**WMo (R-3m): density against pressure**

For WMo (R-3m), the pressure is adjusted until the calculated density lies within 0.03 g/cm³ of 14.26 g/cm³. All runs use PBE in VASP. The set of permitted settings is restricted to 0, 3, 6 and 12 GPa.

Starting at 3 GPa, the result is 14.41 g/cm³. The setting 0 GPa is chosen next, since the value so far is too high and pressure raises the density. The calculation at 0 GPa gives 14.25 g/cm³.

With this result the target of 14.26 g/cm³ is reached within the tolerance, and the search stops. Exact 14.26 g/cm³: about 0.19 GPa, by interpolation between runs.